We want the band gap of SiGeSn2O8 (Pm) to be 1.187 eV, give or take 0.010 eV. The setting we change is the biaxial strain in the (001) plane. Each run is a PBE calculation in Quantum ESPRESSO. Only a fixed set of settings can be run: 0, +0.5, +1 and +1.5 %.

The first run, at 0 %, gives 1.213 eV. The first run sat at one end of the settings, and the value was too high. There is nowhere to go but the other way. So the next run uses +1 %, which gives 1.095 eV. The results at 0 % and +1 % fall on either side of the target. We try +0.5 %, which lies between them, and get 1.153 eV. The settings 0 % and +0.5 % are neighbours, and the target of 1.187 eV lies between their results. Neither result is within the tolerance, though. The closest is 0 %, with 1.213 eV. A straight line between the two results reaches the target at about +0.22 %.